**Crystals that contain indium: selection of a candidate by estimated Vickers hardness**

Which of 11 crystals that contain indium has an estimated Vickers hardness of 3.1 GPa, to within 0.1 GPa? To answer this, candidates are calculated one after another with SevenNet-0 in SevenNet.

The table below lists the formation energy of the candidates, taken from earlier calculations.

| candidate | structure | formation energy (eV/atom) |
|---|---|---|
| In3Sb2P | Imm2 | −0.12 |
| In5Sb3P2 | I-4m2 | −0.12 |
| AlGaInP3 | Cm | −0.43 |
| AlIn5P6 | Cm | −0.28 |
| In3SbAsN | P3m1 | 0.15 |
| AlIn3Sb2P2 | Cm | −0.18 |
| GaIn2As3 | P3m1 | −0.25 |
| AlGa3In2As6 | P3m1 | −0.31 |
| Al2In3P5 | Imm2 | −0.38 |
| AlGaIn2Sb4 | Cm | −0.13 |
| AlIn3P4 | P-43m | −0.32 |

The choice of candidates is guided by earlier results for crystals that contain indium, in which a higher formation energy mostly accompanies a lower estimated Vickers hardness. Starting with AlIn5P6, one obtains an estimated Vickers hardness of 4.4 GPa. Since the result is too high, the search moves to a higher formation energy. The candidate In3Sb2P, whose formation energy is −0.12 eV/atom, gives 1.9 GPa. The last two results, joined by a straight line, point to a formation energy of about −0.20 eV/atom. Calculation for the nearest remaining candidate, AlIn3Sb2P2 with −0.18 eV/atom, returns 2.5 GPa. A straight line through the last two results puts the target at a formation energy of about −0.24 eV/atom. Of the remaining candidates, GaIn2As3 comes closest, at −0.25 eV/atom, and gives 3.0 GPa. This crystal therefore meets the target of 3.1 GPa, and the search concludes after four runs.